Which of these 8 crystals of space group Amm2 has a density of states near the Fermi level of 0.263 states/eV per atom? We accept anything within 0.020 states/eV per atom and check candidates one by one with optB86b-vdW calculations in VASP 6.6.1. Earlier calculations give us the volume per atom of every candidate, as listed here:

```
candidate	volume per atom (Å³)
Ta2NbN3	10.9
Ta3CN2	11.7
TiTa2N3	10.5
ZrW2MoN2	13.2
Nb3CN2	11.9
ZrTiW2N2	13.1
Ta2WN3	10.6
Ta2VN3	10.1
```

For crystals of space group Amm2, earlier results suggest that a larger volume per atom mostly goes with a higher density of states near the Fermi level. That tells us which candidate to try.

1. Our first choice is ZrW2MoN2, and we get 0.621 states/eV per atom.
2. Too high. Ta3CN2, whose volume per atom is 11.7 Å³, is smaller in volume per atom and gives 0.226 states/eV per atom.
3. From the last two results, a straight line says we need a volume per atom of roughly 11.8 Å³. Among the remaining crystals, Nb3CN2 is nearest with 11.9 Å³. Its result is 0.258 states/eV per atom.

That matches the target of 0.263 states/eV per atom, and we can stop after three runs.